Tuning the band gap of AlInAsP (Pmm2) by strain along [100] under uniaxial stress

At which strain along [100] under uniaxial stress does the band gap of AlInAsP (Pmm2) come to 1.00 eV, within 0.01 eV? We answer this with calculations using PBEsol+D3(BJ) in GPAW. A relaxation with PBEsol precedes these calculations and fixes the structures. Runs are possible only at -2, -1, 0, +1 and +2 %, and the search therefore stays within this set.

Starting at 0 %, we find 1.05 eV.

The result exceeds the target. We test -1 % to learn which way the value moves and get 1.00 eV. This lies within the tolerance, and the search ends after two runs.